Target for this search: a Young's modulus of 32.42 GPa for CsF (rock salt), within 1.00 GPa, set by choosing the share of Cs replaced by Na. The runs are done with PBEsol in VASP 6.6.1. The available settings are 0, 25, 50, 75 and 100 %, and runs at settings in between are not possible.

At 50 %, the first result is 36.21 GPa. As the value is above the target and the direction is not yet known, a run at 0 % follows. The result is 28.86 GPa. A straight line through the last two runs reaches the target at about 24 %. The nearest available setting is 25 %, which gives 31.78 GPa. At 25 %, the result of 31.78 GPa lies within the tolerance, so the search ends after three runs.